## Matching a target band gap among crystals of three elements

The aim is to find, among 9 crystals of three elements, one with a band gap of 1.8 eV, to within 0.1 eV. Candidates are calculated one after another with PBEsol+U, using Quantum ESPRESSO. From previous calculations, the mean nearest-neighbour distances of the candidates are:

| candidate | structure | mean nearest-neighbour distance (Å) |
|---|---|---|
| MgZnO2 | Cmmm | 1.9512 |
| MgZnO2 | P4/mmm | 2.1210 |
| LiScO2 | R-3m | 1.8515 |
| MgZn2O3 | P-3m1 | 2.1188 |
| ScAuO2 | R-3m | 2.0530 |
| MgZn3Se4 | P-4m2 | 2.4623 |
| ZnCdO2 | Cmmm | 2.0241 |
| ZnHgSe2 | P3m1 | 2.5068 |
| ZnHgSe2 | P-4m2 | 2.5324 |

For crystals of three elements, earlier results suggest that mean nearest-neighbour distance and band gap move in opposite directions: a larger mean nearest-neighbour distance usually means a smaller band gap. This is how the candidates are chosen.

The search begins with LiScO2, whose band gap is 3.8 eV. The result is too high. We move to a crystal with a larger mean nearest-neighbour distance, MgZnO2 (P4/mmm) (2.1210 Å), which gives 1.9 eV. Since this lies within the tolerance, the search ends with this crystal.